The question was at which share of Zn replaced by Mg the mean nearest-neighbour distance of ZnCdTe2 (P-4m2) reaches 2.723 Å, to within 0.008 Å. I've tried to answer it with PBEsol calculations in VASP. The calculations can only be run at 0, 25, 50, 75 and 100 %.

I started at 0 %, which gave 2.685 Å. The opening run took the setting at one limit of the range and fell short. Every remaining candidate therefore lay on one side, and 50 % came next, giving 2.705 Å.

A straight line through the last two runs reaches the target at about 95 %. The nearest available setting is 100 %, which gave 2.793 Å. With the target somewhere between the values at 50 % and 100 %, the obvious next step was a run at 75 %. It came out at 2.744 Å. None of the available settings gets within the tolerance. The target of 2.723 Å sits between the results for 50 % and 75 %, adjacent settings, and the better of them is 50 % with 2.705 Å. A linear interpolation suggests the target would be reached at about 62 %.